### Search for a target volume per atom among crystals of space group R3m

Out of 12 crystals of space group R3m, the search looks for one with a volume per atom of 17.38 Å³ ± 0.60 Å³. Each candidate is calculated in turn with LDA in Quantum ESPRESSO 7.5.

Listed below is the mean atomic mass of each candidate, which is known beforehand.

| candidate | mean atomic mass (u) |
|---|---|
| WO2 | 71.9 |
| LiAlPCl | 25.1 |
| Ga4AsP3 | 55.8 |
| Ga4InAs5 | 76.8 |
| Ga5CdP4 | 58.5 |
| Al4AsP3 | 34.5 |
| Sc3AlInN5 | 34.7 |
| In4AsP3 | 78.4 |
| MoTeSe | 100.8 |
| BeHgS2 | 68.4 |
| CdPbTe2 | 143.7 |
| MnCd4S5 | 66.5 |

In earlier results for crystals of space group R3m, the volume per atom was mostly larger when the mean atomic mass was higher. This tendency is used to select among the candidates.

For Ga4InAs5, the first crystal calculated, the volume per atom is 23.10 Å³. The value is above the target. Next comes a crystal with a lower mean atomic mass: Ga4AsP3, at 55.8 u. Its result is 20.18 Å³. On a straight line through the last two points, the target corresponds to a mean atomic mass of approximately 35.7 u. The nearest remaining crystal, Sc3AlInN5 (34.7 u), gives 10.60 Å³. The search ended without a match. Taken together, the results so far and the search rule place the wanted crystal at a mean atomic mass between 34.7 u and 55.8 u, but none of the untried candidates falls in that range. The closest result was that of Ga4AsP3, at 20.18 Å³.